# Finding the pressure that gives Ge3SnTe2S2 (P4/mmm) a chosen volume per atom

At what pressure does the volume per atom of Ge3SnTe2S2 (P4/mmm) come to 23.72 Å³, give or take 0.04 Å³? This search answers the question with PET-OMAD-S calculations run in UPET 0.3.1. Runs are available at 0, 0.5, 1, 1.5 and 2 GPa and at no other settings.

A first calculation at 0 GPa returns 24.11 Å³. The value obtained so far is too high. Since pressure lowers the volume per atom, the next run uses 0.5 GPa, which gives 23.92 Å³. Drawing a straight line through the last two points puts the target near 1.03 GPa. We run the closest available setting, 1 GPa, and obtain 23.73 Å³. This is within the tolerance, so the search is complete.

For reference, the runs are listed below in the order in which they were made.

```
pressure (GPa),volume per atom (Å³)
0,24.11
0.5,23.92
1,23.73
```